We look for the volume per atom at which SrOs (CsCl type) has a pressure of -1.5 GPa (to within 0.4 GPa), using PBE in the unnamed plane-wave code. Runs can be performed at 22.052, 22.402, 23.336, 23.802, 24.269, 24.969 and 25.669 Å³, but not at any intermediate setting.

Starting at 22.052 Å³, we obtain 4.1 GPa.
The result so far is too high. Since a smaller volume means a higher pressure, we move to 23.802 Å³, which gives -1.2 GPa.
This lies within the tolerance, which completes the search.